Calculations with PBEsol in VASP 6.6.1 are used to establish the biaxial strain in the (001) plane that gives CdCu2SnO4 (C2/m) a strain normal to the plane of -1.171 %, to within 0.200 %. Runs are limited to the following settings: -2, -1, +1 and +2 %.

The first run, at -1 %, gives 1.123 %. Because a crystal that is stretched in a plane usually gets thinner across it, a value that is too high indicates on which side the search should continue. Accordingly, +1 % is tried next, and -1.108 % is obtained. Agreement with the target within the tolerance is reached, and the search is closed, two runs having been made.